For Ga3Sb2As (I-4m2), the biaxial strain in the (001) plane is changed until the volume per atom comes to 27.1 Å³, within 0.1 Å³. Method: LDA. Program: CP2K. Runs are available only at 0, +1.5, +3 and +4.5 %.

The first run is at 0 %. It gives 25.9 Å³. Current value: too low. It is known that stretching a crystal usually gives it more volume. That points to +1.5 %, which gives 26.3 Å³. The last two runs, joined by a straight line, point to about +4.5 %. The closest available setting is +4.5 %, which gives 27.1 Å³. That is close enough to 27.1 Å³. Search done after three runs.